Volume per atom of Si3SnC4 (Amm2) as a function of strain along [100] under uniaxial stress

The aim is to find the strain along [100] under uniaxial stress at which the volume per atom of Si3SnC4 (Amm2) reaches 11.57 Å³, within 0.01 Å³. This is determined by calculations with GFN1-xTB in tblite. The set of admissible settings is restricted to -1.6, -0.8, 0, +0.8 and +1.6 %.

The first run, at 0 %, gives 11.68 Å³.

At this stage the result is too high. It is known that stretching a crystal usually gives it more volume. The search therefore moves to -0.8 %, where the calculated value is 11.63 Å³.

From the last two points, a linear estimate puts the target at roughly -1.76 %. Using -1.6 %, the nearest available setting, the calculation gives 11.57 Å³.

This is sufficiently close to 11.57 Å³, and the search concludes at this point.